For TiFe (CsCl type), the volume per atom depends on the share of Fe replaced by Co. Runs with PBE in the unnamed code find the share of Fe replaced by Co that gives 13.30 Å³, within 0.02 Å³. The choice of setting is limited to 0, 25, 50, 75 and 100 %.

The search starts at 50 %. The result is 13.10 Å³.

The value so far is too low. A second run follows at 100 %, to see which way to go. Result: 13.30 Å³.

This lies within the tolerance. The search is complete after two runs.